Setting the volume per atom of MnNi2Sn (Heusler) by variation of strain along [110] under uniaxial stress

A search was made for the strain along [110] under uniaxial stress that brought the volume per atom of MnNi2Sn (Heusler) to 13.238 Å³, within 0.004 Å³, using calculations with PBEsol in VASP 6.6.1. No settings other than -2, -1, 0, +1 and +2 % could be used for the runs.

The search began at 0 %, where the result was 13.246 Å³.

The current value was too high, and because stretching a crystal usually gives it more volume, the search turned to the side this implied. At -2 % the result was 13.205 Å³.

The target lay between the results at -2 % and 0 %, so the next run was made at -1 %, between the two. It gave 13.224 Å³.

The target of 13.238 Å³ lay between the results for the neighbouring settings -1 % and 0 %, but neither came within the tolerance. The closer of the two was 0 %, with 13.246 Å³. A straight-line interpolation between the two results placed the target at about -0.4 %.